We look among 14 crystals of space group R3m that contain phosphorus for one with a minimum direct gap of 2.2 eV, to within 0.1 eV. Each candidate is calculated separately with HSE06 in the unnamed code. Keep in mind that the geometries come from an earlier relaxation with PBEsol. For each candidate the mean atomic mass is known in advance. The values are as follows.

| candidate | mean atomic mass (u) |
|---|---|
| Ga4SbAsP2 | 67 |
| Al2GaInP4 | 45 |
| Al2AsP | 40 |
| InBPN | 43 |
| Ga5SbAs3P | 73 |
| Ga2AsP | 61 |
| GaIn6P7 | 70 |
| In2AsP | 84 |
| Al2SbP | 52 |
| Ga5AsP4 | 55 |
| GaInSbP | 84 |
| Al4SbAsP2 | 46 |
| Al6GaP7 | 32 |
| Al2Ga3P5 | 42 |

Earlier results for crystals of space group R3m that contain phosphorus show that those with a higher mean atomic mass mostly have a smaller minimum direct gap. We use this to guide the choice of the next candidate.

1. The calculation for Al2AsP, our first candidate, returns 3.0 eV.
2. That is above the target, so the next candidate should have a higher mean atomic mass: Ga5AsP4, whose mean atomic mass is 55 u. It gives 2.2 eV.

This is close enough to the target, and the search among the candidates ends here after two runs.